Biaxial strain in the (0001) plane needed for a given density in CeZr (R-3m)

This search varies the biaxial strain in the (0001) plane for CeZr (R-3m). The target is a density of 7.95 g/cm³, give or take 0.01 g/cm³. The calculations use PBEsol in VASP 6.6.1. Runs are possible only at 0, +0.5, +1 and +1.5 %.

The first run, at +0.5 %, gives 8.00 g/cm³. The current value is too high. The next setting follows from physics, because stretching a crystal usually lowers its density. We choose +1.5 %. It yields 7.90 g/cm³. A straight line through the two latest points suggests +1.00 %. Running at +1 %, as close as the settings allow, gives 7.95 g/cm³. This is close enough to the target of 7.95 g/cm³. The search is complete.